At which pressure does the band gap of Mg3Zn2CdO6 (P3m1) come to 1.64 eV, within 0.01 eV? Calculations with PBE+D3(BJ) in CP2K are used to answer this. The geometries used here had been relaxed with PBEsol. Runs can be performed at 0, 2.5, 5 and 7.5 GPa, and at no other setting.

Starting at 0 GPa, the calculation returns 1.58 eV.
The first run used the extreme setting at one end of the available range, and its value was already too low. Only settings on one side of it could therefore raise the value, and the next run used 5 GPa, which gave 1.69 eV.
From a straight line through the two latest runs, the target lies at about 2.7 GPa. The nearest setting available is 2.5 GPa. It gives 1.64 eV.
With 1.64 eV at 2.5 GPa, the target of 1.64 eV is met. In total, three runs were made.